The question was which of 13 crystals of space group Cmmm had a longitudinal speed of sound of 6.307 km/s, within 0.100 km/s. We calculated the longitudinal speed of sound one candidate at a time, with MACE-MPA-0 in MACE. We already had the mean atomic mass for each candidate, as the table below shows.

| candidate | mean atomic mass (u) |
|---|---|
| CeNi4Ge | 74.6 |
| TaVO4 | 49.3 |
| Co3Ru | 69.5 |
| CoMo7 | 91.3 |
| Fe2Co3Pt | 80.6 |
| BiSbO4 | 65.8 |
| ScSbO4 | 38.5 |
| TaVCo6 | 73.2 |
| Al4Ni3Pt | 59.9 |
| TaMo | 138.4 |
| ZrGeO4 | 38.0 |
| CeNi4Sn | 82.3 |
| CeNi4Pb | 97.0 |

Earlier results for crystals of space group Cmmm showed that those with a higher mean atomic mass mostly had a lower longitudinal speed of sound. We used that to guide the choice. First up was CeNi4Pb. Its longitudinal speed of sound was 4.001 km/s. To bring the value up, the next pick had a lower mean atomic mass. It was ZrGeO4, whose mean atomic mass was 38.0 u, and the result was 7.707 km/s. From the last two results, a straight line gave about 60.3 u as the mean atomic mass to aim for. Among the remaining crystals Al4Ni3Pt was closest, at 59.9 u, and it gave 5.627 km/s. Joining the last two results with a straight line, we put the target at a mean atomic mass of roughly 52.7 u. We took TaVO4, the closest one left at 49.3 u, and got 6.326 km/s. So this crystal was the one, and the search ended.